### Finding the share of Pb replaced by Al that gives Pb (fcc) a set bulk modulus

At which share of Pb replaced by Al does the bulk modulus of Pb (fcc) reach 81.0 GPa, within 2.0 GPa? PBEsol calculations in Quantum ESPRESSO 7.5 answer this. Runs can be done only at 0, 25, 75 and 100 %.

At 25 %, the first result is 47.9 GPa. The result is below the target, and the direction to move is not yet known. A run at 75 % gives 56.9 GPa. The change helped but was not enough. At 100 %, further along, the result is 81.4 GPa. That meets the target 81.0 GPa within the tolerance. Search complete after three runs. For exactly 81.0 GPa, interpolation between the runs suggests about 99.6 %.